The task is to pick out, among 9 crystals of space group Amm2, one with an effective hole mass of 0.53 mₑ, within 0.05 mₑ. Each candidate is calculated in turn with LDA in Quantum ESPRESSO.

Previous calculations supply the starting point here, namely the minimum direct gap of each candidate:

```
candidate  minimum direct gap (eV)
LiYS2O8                        5.2
YAgS2O8                        2.8
GeSnO3                         2.8
ZrTiPb2O6                      2.2
VInPb2O6                       2.5
Ga4AsP3                        1.2
Al4AsP3                        1.3
ScVPb2O6                       2.1
SnSiO3                         2.4
```

Earlier results for crystals of space group Amm2 offer a useful guide: among them, a larger minimum direct gap mostly goes with a larger effective hole mass. That pattern shapes the choice of which candidate to try.

For YAgS2O8, the first crystal tried, the result is 1.50 mₑ. The value lies above the target. A smaller minimum direct gap is needed, and Al4AsP3, with 1.3 eV, gives 0.30 mₑ. That is too low, so the next candidate should have a larger minimum direct gap: ScVPb2O6, with 2.1 eV. It gives 0.50 mₑ. This is within the tolerance of the target value, so this crystal is the answer.